We search 14 crystals that contain indium for one with a formation energy of −0.4483 eV/atom, within 0.0600 eV/atom. One candidate at a time is calculated with r2SCAN in GPAW 26.7.0. Before choosing, we collect what is already known. Earlier calculations provide the mean nearest-neighbour distance for each candidate:

```
candidate     structure  mean nearest-neighbour distance (Å)
AlIn2As3           Imm2                                2.519
GaInTe3        P6_3/mmc                                2.828
InS           CsCl type                                2.983
Cs2InAuI6        P4/mmm                                3.167
InAlN2            P-4m2                                1.977
ZnIn2GeO6         P-6m2                                1.955
InHgPt             P3m1                                2.745
Lu2ScInN4         I-4m2                                2.299
InH2F            P4/mmm                                1.942
YScInN3            Imm2                                2.298
In2CdS4             I-4                                2.487
In2CdS4            Aem2                                2.464
InAgSn     half-Heusler                                2.939
SrIn2Si2         I4/mmm                                2.775
```

The choice is guided by earlier results for crystals that contain indium. In these, the crystals with a larger mean nearest-neighbour distance mostly also have a higher formation energy. Starting with InAlN2, we obtain −0.7738 eV/atom. The result is below the target. The next choice is a crystal with a larger mean nearest-neighbour distance: YScInN3, at 2.298 Å. It gives −1.3186 eV/atom. YScInN3 gives a result further from the target, although the rule of thumb suggested otherwise. Other factors besides the mean nearest-neighbour distance play a role. The search continues. To raise the result, we choose a larger mean nearest-neighbour distance. The candidate InAgSn (2.939 Å) gives 0.1117 eV/atom. From the last two results, a straight line points to a mean nearest-neighbour distance near 2.688 Å. InHgPt is nearest among those left, with 2.745 Å, and gives −0.3124 eV/atom. The result is above the target. The next choice is a crystal with a smaller mean nearest-neighbour distance: AlIn2As3, at 2.519 Å. It gives −0.4718 eV/atom. This matches the target of −0.4483 eV/atom within the tolerance, so this crystal is the one we are looking for.